The question is which of 15 films that contain silicon has a work function of 3.656 eV, within 0.040 eV. The work function was calculated for one candidate at a time, with PBE in VASP. Earlier calculations provide the mean nearest-neighbour distance for every candidate, as shown in the following table.

| candidate | crystal structure | film | mean nearest-neighbour distance (Å) |
|---|---|---|---|
| CoNiSi4(100) | C2/m | 18.6 Å | 2.3038 |
| TiPtSi(001) | Pnma | 3.7 Å | 2.4519 |
| Mg2Si(110) | antifluorite | 6.7 Å | 2.7173 |
| TiPtSi2(010) | Pmc2_1 | 14.0 Å | 2.4240 |
| CoRuSi2(100) | P2_1 | 9.2 Å | 2.3166 |
| TiSi2(001) | – | 9 Å, Ti at the surface | 2.5087 |
| Si4GeC(11-20) | – | 7 Å, Ge at the surface | 2.1225 |
| NiRuSi2(010) | Pmn2_1 | 5.5 Å | 2.3310 |
| WSi2(100) | I4/mmm | 4.8 Å | 2.5588 |
| CrSi(001) | P2_13 | 4.6 Å | 2.2620 |
| TiCoSi(100) | Pnma | 6.1 Å | 2.3060 |
| Ni2Si(100) | Pnma | 5.0 Å | 2.3093 |
| TiVSi4(001) | P2/c | 6.1 Å | 2.4511 |
| Pt2Si3(0001) | P6_3/mmc | 12.1 Å | 2.4497 |
| TiSiGe(001) | C2/c | 6.5 Å | 2.5681 |

For films that contain silicon, previous results indicate that the mean nearest-neighbour distance and the work function tend to move in opposite directions: where the mean nearest-neighbour distance is larger, the work function is mostly smaller. This informs the order of candidates.

1. Starting with Si4GeC(11-20), the result is 4.645 eV.
2. Since the result is above the target, I chose a crystal with a larger mean nearest-neighbour distance, namely TiPtSi(001) (2.4519 Å), which gave 3.846 eV.
3. A linear estimate from the last two points places the target near a mean nearest-neighbour distance of 2.5302 Å. The closest remaining candidate is TiSi2(001), at 2.5087 Å, which yielded 3.659 eV.

This is the crystal in question, and the search ends after three runs.